## Setting the minimum direct gap of K2NaAlF6 (Fm-3m) by adjusting the biaxial strain in the (111) plane

Here the goal is a minimum direct gap of 6.82 eV for K2NaAlF6 (Fm-3m), within 0.01 eV, and the setting to vary is biaxial strain in the (111) plane. All runs use PBE+D3 in CP2K. The available runs are at -0.75, 0, +0.75 and +1.5 %, and computing at any other setting was not possible.

A first run at 0 % yields 6.90 eV. To see which way to go from a value that is too high, a second run at +1.5 % is needed. It gives 6.75 eV. Linearly, the last two runs point to about +0.80 %. I used +0.75 %, the nearest setting, and got 6.82 eV. That is within tolerance of the target, so the search stops here.